The question addressed here is which of 14 crystals that contain silicon has a volume per atom of 10.24 Å³, within 0.60 Å³. The volume per atom is calculated with PW91 in VASP 6.6.1 for one candidate at a time. Already known for each candidate is the mean atomic mass, which the following table lists.

```
candidate   structure  mean atomic mass (u)
HfSiSe4         P-4m2                  87.1
ZrHfSiGeO8       Pmmm                  41.5
SiSn2C          P-4m2                  69.4
TaCo6SiGe         P-6                  70.6
Zn2SiGeN4          Pc                  35.9
VSi2           P6_222                  35.7
SiGe3O8          P2/m                  31.2
LaNi2Si2       I4/mmm                  62.5
VCo2Si        Heusler                  49.2
SiSn             P3m1                  73.4
Zr3Ru2WSi3       Amm2                  82.7
Si3SnO8          P2/m                  27.6
Ca2TiSiO6       Fm-3m                  25.2
SiC            P6_3mc                  20.0
```

The choice of candidates is guided by earlier results for crystals that contain silicon, in which the volume per atom is mostly larger where the mean atomic mass is higher. The search opens with SiSn, for which the volume per atom comes to 28.12 Å³. The result is too high, so a candidate with a lower mean atomic mass is needed, and SiC, at 20.0 u, gives 10.50 Å³. This is accordingly the crystal that the search set out to find.